# Tuning the transverse strain of TiN (rock salt) by strain along [001] under uniaxial stress

At which strain along [001] under uniaxial stress does TiN (rock salt) reach a transverse strain of 0.7 %, within 0.1 %? We determine this by GFN1-xTB calculations with tblite. Each run must use one of the settings -2, -1, +1 and +2 %. Other settings are not available.

At +2 %, the first calculation gives −0.6 %. Known from physics: a crystal that is stretched in one direction usually shrinks across it. With the current value too low, the search moves to +1 % and obtains −0.3 %.

A straight line through the last two runs reaches the target at about −2.3 %. The nearest available setting is −2 %, which gives 0.7 %. Since this value is within the tolerance, we stop here, after three runs.